Which of 9 crystals with the rock-salt structure has a minimum direct gap of 2.01 eV, within 0.20 eV? We calculate the minimum direct gap for one candidate at a time, with LDA (VWN) in FLEUR MaX-R8.1. The structures themselves were not relaxed here. That was done before, with PBEsol.

The table below gives the mean atomic mass of each candidate, which is known in advance.

\begin{tabular}{lr}
\hline
candidate & mean atomic mass (u) \\
\hline
LiCl & 21 \\
KF & 29 \\
LiI & 67 \\
BaSe & 108 \\
KBr & 60 \\
LiF & 13 \\
RbH & 43 \\
LiBr & 43 \\
CsH & 67 \\
\hline
\end{tabular}

The choice follows a trend seen in earlier results for crystals with the rock-salt structure. In these crystals, the minimum direct gap mostly falls as the mean atomic mass rises. A higher mean atomic mass usually means a smaller minimum direct gap.

LiI comes first. It gives 4.27 eV.

The result is above the target. We turn to a crystal with a higher mean atomic mass: BaSe, at 108 u. Its result is 2.01 eV.

The result is within the tolerance of the target value. This crystal is the answer.